This section finds the biaxial strain in the (010) plane that gives SiGe7 (Cm) a strain normal to the plane of -0.439 %. The tolerance is 0.100 %. Tersoff calculations in LAMMPS are used. Only the settings -2, -1, +1 and +2 % can be used.

A first calculation at +2 % yields -0.948 %. The last result is too low, and a crystal that is stretched in a plane usually gets thinner across it. The next setting is -1 %. It yields 0.480 %. Drawing a straight line through the last two results gives about +0.9 %. At +1 %, the nearest setting, the result is -0.481 %. At +1 %, the result of -0.481 % lies within tolerance of the target. The search ends here.